### Crystals of space group Cm: search by estimated Vickers hardness

Problem: which of 10 crystals of space group Cm has an estimated Vickers hardness of 5.0 GPa within 0.4 GPa? The estimated Vickers hardness is calculated one candidate at a time with SevenNet-l3i5 in SevenNet.

The table lists the mean nearest-neighbour distance of each candidate as obtained in earlier calculations.

| candidate | mean nearest-neighbour distance (Å) |
|---|---|
| Si5Ge6Sn | 2.44 |
| Al4GaInN6 | 1.92 |
| Ga6PN5 | 2.00 |
| B6PN5 | 1.59 |
| Al3Ga3As5P | 2.45 |
| Al3GaInAs5 | 2.50 |
| Al4InSb5 | 2.71 |
| AlIn4SbAs4 | 2.62 |
| AlGaIn4As5P | 2.56 |
| Al6PN5 | 1.94 |

In earlier results for crystals of space group Cm, the estimated Vickers hardness mostly falls as the mean nearest-neighbour distance rises: a larger mean nearest-neighbour distance goes with a lower estimated Vickers hardness. The candidates are chosen accordingly.

AlGaIn4As5P is calculated first. Its estimated Vickers hardness is 3.9 GPa. The value is below the target, which calls for a smaller mean nearest-neighbour distance. Al3GaInAs5, at 2.50 Å, gives 4.4 GPa. Since the value lies below the target, Al3Ga3As5P is chosen for its smaller mean nearest-neighbour distance of 2.45 Å. It yields 4.8 GPa. The tolerance is met, and this crystal is the one looked for. The search took three runs.